The search covers 9 crystals of three elements. Target: a net spin moment per atom of 0.16 μB, tolerance 0.03 μB. Each candidate is calculated separately with vdW-DF-cx in VASP 6.6.1. The crystal structures were relaxed beforehand with a different method, PBEsol. Density of states near the Fermi level for each candidate, from earlier calculations:

```
candidate  structure  DOS within 0.2 eV of the Fermi level (states/eV per atom)
NbMnGe         P-62m                                                        0.7
Fe3Co3Pt2       Pmmm                                                        1.1
HfVO4           R-3m                                                        0.5
CoCu5Pt           Cm                                                        0.7
FeMoSi2         P2_1                                                        0.8
TiMoTe4       P4/mmm                                                        1.2
NbMnPb         P-62m                                                        0.8
CoRuSi2         P2_1                                                        0.6
CeAlSn        I4_1md                                                        2.3
```

The choice of candidate follows a trend seen in earlier results for crystals of three elements. There, a higher density of states near the Fermi level mostly comes with a larger net spin moment per atom. Starting with NbMnGe, the calculated net spin moment per atom is 0.24 μB. To bring the value down, a crystal with a lower density of states near the Fermi level is taken: CoRuSi2, at 0.6 states/eV per atom. Its result is 0.18 μB. The target of 0.16 μB is met by this crystal, and the search stops here.